### Determination of the strain along [100] under uniaxial stress that sets the density of ZrHfSi2O8 (I-4m2)

To find the strain along [100] under uniaxial stress giving ZrHfSi2O8 (I-4m2) a density of 5.88 g/cm³ (tolerance 0.01 g/cm³), a series of PBEsol calculations was run in VASP. Calculations are available only at the following settings: -2.4, -1.6, -0.8 and 0 %.

The first run, at 0 %, gives 5.81 g/cm³. Given that the present value is too low and that stretching a crystal usually lowers its density, the appropriate next setting is −0.8 %. It gives 5.84 g/cm³. A straight line through the last two runs reaches the target at about −1.87 %. The nearest available setting is −1.6 %, which gives 5.87 g/cm³. This meets the target of 5.88 g/cm³ within the tolerance, and the search stops here.

A complete list of the runs, in order of execution, follows.

| strain (%) | density (g/cm³) |
|---|---|
| 0 | 5.81 |
| −0.8 | 5.84 |
| −1.6 | 5.87 |